The question here is at which biaxial strain in the (0001) plane the volume per atom of SiGe3Sn4 (P3m1) reaches 30.03 Å³, within 0.09 Å³. I answered it with PET-MAD-S 1.6 calculations in UPET. We were limited to runs at -1.5, 0, +1.5 and +3 %.

At +1.5 %, the first run gives 29.39 Å³. So far the result is too low. Since stretching a crystal usually gives it more volume, the next setting should be +3 %. The run with +3 % gives 30.04 Å³. This is within the tolerance. The search is complete.